The task is to identify, from 11 crystals of space group Pm, a crystal whose Debye temperature equals 344.12 K within 5.00 K. I proceed candidate by candidate, calculating the Debye temperature with PET-OMat-S in UPET 0.3.1. The table below gives the mean atomic mass of every candidate, which was known before the search began.

| candidate | mean atomic mass (u) |
|---|---|
| Pd2Ru2Si3Ge | 71 |
| Pd3PtSi4 | 78 |
| SiGeSnN4 | 39 |
| NiPt3Si3Ge | 100 |
| CoPd2PtSi4 | 72 |
| Ni3IrSi4 | 60 |
| ScNbNi2 | 64 |
| VCoPt2Si4 | 77 |
| CoNi2IrSi4 | 60 |
| PtIrSi2 | 111 |
| Cu3AgP4Se4 | 62 |

For crystals of space group Pm, previous results indicate that the Debye temperature is mostly lower when the mean atomic mass is higher. This tells me which candidate to take next.

The search starts with SiGeSnN4. Its Debye temperature is 456.16 K. Since the value exceeds the target, the next candidate should have a higher mean atomic mass. I chose CoPd2PtSi4 (72 u) and obtained 384.23 K. This is too high, so I turned to a crystal with a higher mean atomic mass: Pd3PtSi4, whose mean atomic mass is 78 u. It gives 353.96 K. Too high. The next choice is therefore NiPt3Si3Ge, with a higher mean atomic mass of 100 u. Its result is 312.47 K. The search therefore ends without a match. Taken together with the rule I followed in choosing candidates, the results so far place the wanted crystal at a mean atomic mass between 78 u and 100 u, yet none of the candidates I have not tried falls in that interval. The nearest result came from Pd3PtSi4, at 353.96 K.